At what pressure does the band gap of SrSiO3 (cubic perovskite) reach 3.776 eV, within 0.050 eV? Calculations with r2SCAN in the unnamed code are used to answer this. Calculations are available at the following settings only: 0, 5, 10 and 15 GPa.

The initial run is made at 15 GPa and gives 4.688 eV. At the extreme setting used first, the value was too high. This leaves only the settings on one side to be tried. The run at 5 GPa gives 4.097 eV.

Drawing a straight line through the two latest results gives roughly -0.4 GPa. The run is made at 0 GPa, the nearest available, and returns 3.771 eV. This falls within the tolerance of the target, so the search ends.

The following table gives every run, in the sequence in which it was performed.

```json
[
  {"pressure (GPa)": 15, "band gap (eV)": 4.688},
  {"pressure (GPa)": 5, "band gap (eV)": 4.097},
  {"pressure (GPa)": 0, "band gap (eV)": 3.771}
]
```